The task is to find which of 10 crystals of three elements has a band gap of 0.367 eV, within 0.070 eV. The band gap is calculated with rSCAN in GPAW, one candidate at a time. The crystal structures had been relaxed beforehand with another method, PBEsol.

What we know in advance is the mean atomic mass of each candidate, shown in the table below.

```
candidate  structure  mean atomic mass (u)
MgPdTe4       P2_1/c                   107
ZnBe3O4           Pm                    20
ZrHfSi2           Pm                    81
TiAl4Ni         Amm2                    36
AlIn5N6         P3m1                    57
LiCrS2          C2/m                    31
Ga6SbAs5          Cm                    76
TiCo6Ge6      P6/mmm                    64
YNiIr           Imma                   113
GaAlP2        Pmn2_1                    40
```

The choice is guided by what earlier results show for crystals of three elements: a higher mean atomic mass usually comes with a smaller band gap.

Starting with MgPdTe4, we find a band gap of 0.000 eV. Since the value is too low, the next candidate is Ga6SbAs5, with a lower mean atomic mass of 76 u. Its result is 0.361 eV. This crystal is therefore the one we were looking for.